Finding the pressure that gives BaSrZr2O6 (P4/mmm) its desired mean nearest-neighbour distance

Calculations with rigid-ion Morse, performed in LAMMPS, are used to locate the pressure at which BaSrZr2O6 (P4/mmm) has a mean nearest-neighbour distance of 2.244 Å, within 0.002 Å. Calculations are available only at the following settings: 0, 3, 6 and 12 GPa.

The search begins at 6 GPa, where the result is 2.234 Å. It is well established that pressure usually brings the atoms closer together. As the current result was too low, the setting 3 GPa was the sensible next choice, and it returned 2.245 Å. That is within the tolerance. The answer is 3 GPa, where the calculation gives 2.245 Å.